Picking a crystal from films that contain arsenic by its ionisation energy

Target: an ionisation energy of 4.60 eV, with a tolerance of 0.04 eV. Candidates: 12 films that contain arsenic. Each is calculated in turn with PW91 in GPAW. The crystal structures had been relaxed with PBE before these calculations. The table below lists the band gap for each candidate, taken from earlier calculations.

```
candidate           crystal structure                     film  band gap (eV)
AlGa2Sb2As(010)                     –   9 Å, As at the surface           0.77
Al3Ga2As2P3(100)                 Imm2                    4.0 Å           2.06
Cd2Si2As3P(11-20)                   –    8 Å, P at the surface           0.39
GaIn2As2P(100)                   Imm2                    6.3 Å           0.54
CaGa2As2(11-20)                  R-3m                    8.1 Å           0.25
Al2Ga4Sb4AsP(010)                   –    9 Å, P at the surface           0.66
Ga2AsP(110)                    Pmc2_1                    6.9 Å           1.36
AlGaAsN(11-20)                    R3m                    3.5 Å           2.16
GaInSbAs(11-20)                  P3m1                    8.7 Å           0.93
Co2SbAsS2(001)                   P2_1                   11.5 Å           0.24
Al2GaSbAs2(010)                     –  12 Å, Sb at the surface           0.60
Cd2Si2SbAs3(11-20)                  –   8 Å, Sb at the surface           0.24
```

Earlier results for films that contain arsenic show that those with a larger band gap mostly have a higher ionisation energy. We use this to guide the choice.

The calculation for Ga2AsP(110), our first candidate, gives an ionisation energy of 5.21 eV.

The last value is too high. A smaller band gap points to GaIn2As2P(100), at 0.54 eV, which gives 5.05 eV.

The value is above the target. A smaller band gap is therefore sought, and Cd2Si2SbAs3(11-20) (0.24 eV) is calculated next, giving 4.58 eV.

The result is close enough to 4.60 eV, so we have found the crystal we were after.